**Finding the share of Zn replaced by Cd that gives MgZn5O6 (P31m) a wanted lattice parameter c**

For MgZn5O6 (P31m), the lattice parameter c is to be brought to 5.6320 Å, within 0.0200 Å, by choosing the share of Zn replaced by Cd. Calculations with PBEsol in VASP at different settings settle the question. Here the available settings are 0, 20, 60, 80 and 100 %, and results exist for no others.

The search opens with a run at 80 %, which gives 5.4816 Å. The value is below the target, but one run alone does not show the direction, so we try 20 % next and obtain 5.2944 Å.

This moved away from the target, so we turn round and try 100 %, on the other side, obtaining 5.6306 Å. That is close enough to the target, and the search is complete after three runs.

Each run mentioned above appears once in the table that follows, in the order it was done.

| share replaced (%) | c (Å) |
|---|---|
| 80 | 5.4816 |
| 20 | 5.2944 |
| 100 | 5.6306 |